# Finding a target density for Si4Ge5Sn (Cm) by varying the biaxial strain in the (010) plane

Our question is simple to state: what biaxial strain in the (010) plane brings the density of Si4Ge5Sn (Cm) to 4.08 g/cm³, to within 0.01 g/cm³? Calculations with PET-OMat-S in UPET will tell us. Runs are available at 0, +1.2, +2.4 and +3.6 % and at no other settings.

The first run, at +1.2 %, gives 4.16 g/cm³.

The value so far is too high. We know that stretching a crystal usually lowers its density, so the next setting to try is +2.4 %. It gives 4.08 g/cm³. This result is close enough to the target, so the search stops after two runs.